### Density among crystals that contain nickel

Here the candidates are 11 crystals that contain nickel, and the target is a density of 4.2 g/cm³ within 0.2 g/cm³. We compute it with r2SCAN in VASP 6.6.1 for one crystal at a time. Below is the mean atomic mass of each candidate, known before the search starts.

| candidate | mean atomic mass (u) |
|---|---|
| FeNi (P4/mmm) | 57 |
| NiTc (WC type) | 78 |
| NiSb (CsCl type) | 90 |
| Ni3Ge (Cu3Au type) | 62 |
| AlNi (zinc blende) | 43 |
| NiAuB3 (cubic perovskite) | 58 |
| GdNi2 (cubic Laves) | 92 |
| NiO2 (P6_3/mmc) | 30 |
| NiO2 (C2/m) | 30 |
| NiGe (zinc blende) | 66 |
| NiO (zinc blende) | 37 |

Among crystals that contain nickel, a higher mean atomic mass has so far mostly gone with a higher density. This guides the choice of the next candidate.

For GdNi2, the first crystal we calculate, the density is 10.0 g/cm³. The value exceeds the target. Next is NiO, with a lower mean atomic mass, namely 37 u. The calculation gives 5.7 g/cm³. That is too high, so the next candidate has a lower mean atomic mass: NiO2 (P6_3/mmc), with 30 u. It gives 4.3 g/cm³. So this is the crystal we were looking for.